Among 13 crystals with the rock-salt structure, the aim is to find one whose longitudinal speed of sound is 3.757 km/s, within 0.300 km/s. Each candidate is calculated in turn with PBE using GPAW. Earlier calculations provide the volume per atom for all candidates, shown in the table.

```
candidate  volume per atom (Å³)
SiC                         8.4
YS                         21.1
InP                        21.1
CrC                         8.7
NaBr                       27.5
LaBi                       36.9
CaS                        23.4
YSe                        23.9
SrS                        27.8
GeSe                       22.6
SnS                        24.9
AlN                         8.5
TiAs                       17.5
```

Among crystals with the rock-salt structure, a larger volume per atom has mostly gone with a lower longitudinal speed of sound in earlier results, and the search uses this as a guide.

For the first candidate, InP, the result is 4.640 km/s. The result is above the target. The next candidate, YSe, has a larger volume per atom of 23.9 Å³ and gives 4.542 km/s. Since the value is too high, the search turns to a larger volume per atom, choosing NaBr (27.5 Å³). It gives 3.318 km/s. A linear estimate places the target at a volume per atom of about 26.2 Å³. The nearest candidate still available is SnS, with 24.9 Å³, and its result is 4.333 km/s. The search ended without a match. Judging by the results so far and the rule that guided the search, the wanted crystal should have a volume per atom between 24.9 Å³ and 27.5 Å³, but none of the untried candidates falls in that range. The closest result was that of NaBr, at 3.318 km/s.